Pressure needed for a chosen linear thermal expansion coefficient at 300 K in LiCu2Si (Heusler)

Target: a linear thermal expansion coefficient at 300 K of 16.51 ×10⁻⁶/K for LiCu2Si (Heusler), within 0.50 ×10⁻⁶/K. Setting: pressure. Method: PET-OMAD-S in UPET 0.3.1. The available settings are limited to 0, 5, 10, 15 and 20 GPa.

At 10 GPa, the first result is 13.92 ×10⁻⁶/K. That is below the target, and a single run does not show which way to move, so a second run is made at 0 GPa. It gives 19.83 ×10⁻⁶/K.

The last two runs, joined by a straight line, suggest about 5.6 GPa. At 5 GPa, the nearest setting on offer, the result is 16.33 ×10⁻⁶/K. Close enough to 16.51 ×10⁻⁶/K, so no further runs are needed.